## Density of AlBPN (P-6m2) as a function of biaxial strain in the (0001) plane

The search determines the biaxial strain in the (0001) plane at which the density of AlBPN (P-6m2) reaches 2.43 g/cm³ to within 0.01 g/cm³, using PBE+D3(BJ) calculations in VASP 6.6.1. Results are available solely for -2, -1, 0, +1 and +2 %.

A first calculation at +2 % yields 2.36 g/cm³.

The result is too low, and because stretching a crystal usually lowers its density, the correction points toward 0 %. The run there gives 2.45 g/cm³.

Since the target falls between the runs at 0 % and +2 %, the next run, at +1 %, gives 2.40 g/cm³.

No available setting reaches the target of 2.43 g/cm³. The neighbouring settings 0 % and +1 % give results on either side of it, but neither lies within the tolerance. The closest is 0 %, with 2.45 g/cm³, and a straight line between the two results reaches the target at about +0.4 %.